### Adjusting the strain along [0001] under uniaxial stress to set the minimum direct gap of MgZnCdO3 (P3m1)

This section asks which strain along [0001] under uniaxial stress gives MgZnCdO3 (P3m1) a minimum direct gap of 0.784 eV, within 0.010 eV. Each run is an r2SCAN calculation in Quantum ESPRESSO 7.5. All calculations start from structures that had already been relaxed with PBE. The calculations are limited to a fixed set of settings, namely 0, +1.5, +3 and +4.5 %.

The first run, at 0 %, gives 0.894 eV. Next came +3 %, which gave 0.805 eV. It was chosen because the first run, made at the outermost setting, had produced a value that was too high, leaving only the settings on one side. That moved toward the target without reaching it, so the next run goes further, to +4.5 %, and gives 0.747 eV. The target of 0.784 eV falls in the gap between two neighbouring settings, +3 % and +4.5 %. Since neither result is within the tolerance, there is no setting to report. The best available is +3 %, which gives 0.805 eV, and a linear estimate between the two places the target at about +3.5 %.

The following table brings together each of the runs described above, kept in their original order.

| strain (%) | minimum direct gap (eV) |
|---|---|
| 0 | 0.894 |
| 3 | 0.805 |
| 4.5 | 0.747 |